Sought: a crystal among 12 crystals of space group R-3 whose band gap is 6.1 eV, within 0.2 eV. The band gap is obtained with PBE in Quantum ESPRESSO 7.5, for one candidate at a time. The structures used here were obtained beforehand by relaxation with PBEsol. The candidates are listed below together with their known mean atomic mass.

```
candidate	mean atomic mass (u)
TlSbO3	75
ScCu3S3	47
SnPbBi2O6	84
AlGaO3	29
Rh3Te8	121
La2TiFeO6	48
KNbO3	36
SnPb6Te7	161
Cu3BiS3	71
La2AlFeO6	46
AlRuBi2O6	64
Al2O3	20
```

For crystals of space group R-3, earlier results indicate that the band gap mostly falls as the mean atomic mass rises. Candidates were therefore chosen on this basis. The search begins with Rh3Te8, which gives 0.0 eV. The last value lies below the target. Moving to a lower mean atomic mass, Al2O3 (20 u) is calculated, and 6.0 eV is obtained. The target 6.1 eV is thereby met, so this crystal was taken as the one looked for.